Take 12 crystals of space group F-43m. We look for a minimum direct gap of 5.33 eV, with a tolerance of 0.20 eV. We calculate one crystal after another with HSE06@PBE in GPAW 26.7.0. One point on the geometry. The structures come from an earlier relaxation with PBEsol. We do know the mean atomic mass of every candidate. The table lists it:

| candidate | mean atomic mass (u) |
|---|---|
| CaSeO4 | 30.51 |
| MgZnAl4O8 | 23.26 |
| BaSeO4 | 46.72 |
| SrZrHfPbO6 | 66.05 |
| CsRbLiInCl6 | 55.28 |
| ZnCdRh4O8 | 51.24 |
| SrSeO4 | 38.43 |
| Mg4SiSnO8 | 26.57 |
| GeSn5N8 | 55.59 |
| BaSrHfSnO6 | 61.81 |
| BaNaNbSnO6 | 46.79 |
| AlInAs2 | 72.91 |

Earlier results for crystals of space group F-43m show a trend. Those with a higher mean atomic mass mostly have a smaller minimum direct gap. We use this to guide the choice.

We calculate CsRbLiInCl6 first and get 4.35 eV. Below target. We go to BaSeO4, with its lower mean atomic mass of 46.72 u, and get 5.31 eV. This meets 5.33 eV within the tolerance. So the search has found its crystal.